The biaxial strain in the (010) plane at which the band gap of Al2InP3 (Pmm2) comes to 1.381 eV, within 0.040 eV, is sought. Calculations were performed with PW91 in PySCF. The structures used here were obtained beforehand by relaxation with PBE. No settings other than -3.6, -2.4, -1.2 and 0 % were considered in the calculations.

The search is started at 0 %, where 1.573 eV is obtained. The extreme setting used first gave too high a value. Consequently, only the settings on one side were left to be tried, and the run with -1.2 % followed, yielding 1.462 eV.

A linear estimate through the last two results gives about -2.1 %. The closest available setting, -2.4 %, is used next and yields 1.270 eV. Between the neighbouring settings -2.4 % and -1.2 % the result passes through the target 1.381 eV, but neither setting gives a value within the tolerance. A straight line through the two results meets the target at about -1.7 %. The closer setting is -1.2 %, with 1.462 eV.